**Finding a wanted density of states near the Fermi level among crystals that contain tungsten**

This search asks which of 12 crystals that contain tungsten reaches a density of states near the Fermi level of 0.519 states/eV per atom, within 0.010 states/eV per atom. The density of states near the Fermi level is computed for a single candidate at each step, with LDA in Elk 10.4.9. We took structures that had already been relaxed with r2SCAN.

Below, each candidate is listed with its mean atomic mass, which we already know.

| candidate | structure | mean atomic mass (u) |
|---|---|---|
| VWSi4 | C2/m | 58 |
| Ti3WSi2Ge2 | Pm | 66 |
| Nb2W3 | I4/mmm | 147 |
| ZrHf2WC4 | C2/m | 85 |
| Al3WN2 | Imm2 | 49 |
| TiWC | P3m1 | 81 |
| AlW | Cmme | 105 |
| NbW3 | Cu3Au type | 161 |
| W2Si | P-31m | 132 |
| AlCoCuW | P4mm | 83 |
| Ir7W | Fm-3m | 191 |
| AgW3 | Cu3Au type | 165 |

Earlier results for crystals that contain tungsten show that those with a higher mean atomic mass mostly have a higher density of states near the Fermi level. We use this to guide the choice.

We start with Ir7W, whose density of states near the Fermi level comes out as 0.661 states/eV per atom.

Since the result is above the target, we pick a crystal with a lower mean atomic mass, namely AgW3 (165 u). It gives 0.572 states/eV per atom.

A straight line through the last two results puts the target at a mean atomic mass of about 150 u. Of the crystals left, Nb2W3 comes nearest, at 147 u, and gives 0.524 states/eV per atom.

That lies close enough to 0.519 states/eV per atom, so this is the crystal the search was meant to find.